Candidate search for a given ionisation energy among sheets that contain zirconium

Search among 13 sheets that contain zirconium for an ionisation energy of 6.40 eV, within 0.04 eV. Method: PBE+D3(BJ) in VASP, one candidate per run. The table below lists the mean nearest-neighbour distance of every candidate, taken from earlier calculations.

| candidate | form | mean nearest-neighbour distance (Å) |
|---|---|---|
| ZrHf4Se10 | single layer | 2.6723 |
| ZrSe2 | 4 layers | 2.6875 |
| ZrHf2Se2S4 | single layer | 2.5685 |
| ZrHf3Se4S4 | 2 layers | 2.5835 |
| ZrHfS4 | 2 layers | 2.5414 |
| ZrNCl | 2 layers | 2.3361 |
| ZrHf2TiS8 | 2 layers | 2.4926 |
| ZrSeS | turned 180°, Se over Zr | 2.6015 |
| ZrS2 | parallel, S over Zr | 2.5598 |
| Zr2HfSnS8 | 2 layers | 2.5414 |
| ZrSe3 | single layer | 2.5605 |
| ZrSn2Se6 | single layer | 2.7077 |
| Zr2PtSnS8 | 2 layers | 2.4659 |

Among sheets that contain zirconium, a larger mean nearest-neighbour distance mostly goes with a lower ionisation energy, according to earlier results. The search uses this.

1. The search begins with ZrSe2, which gives 5.48 eV.
2. The value is too low. ZrHf2TiS8, with a smaller mean nearest-neighbour distance of 2.4926 Å, comes next and gives 6.16 eV.
3. By a linear estimate from the last two results, the target lies at about 2.4238 Å in mean nearest-neighbour distance. Next is Zr2PtSnS8 (2.4659 Å): 6.39 eV.

This crystal satisfies the search for 6.40 eV. Total: three runs.